At which biaxial strain in the (001) plane does the density of CdSiAs2 (I-42d) come to 4.98 g/cm³, within 0.01 g/cm³? We answer this with calculations using WC in GPAW. Only the settings 0, +1.5, +3 and +4.5 % were available for the calculations.

The search begins at 0 %, with a result of 5.08 g/cm³. The value so far is too high. Since stretching a crystal usually lowers its density, the next setting should lie on the side that corrects this, so we try +1.5 %, which gives 5.03 g/cm³.

The straight line through the last two points meets the target at roughly +3.0 %. At +3 %, the closest available setting, the result is 4.98 g/cm³. Since the result now agrees with the target within the tolerance, no further runs are needed.

The table below lists all the runs described above, in the order in which they were made.

| strain (%) | density (g/cm³) |
|---|---|
| 0 | 5.08 |
| 1.5 | 5.03 |
| 3 | 4.98 |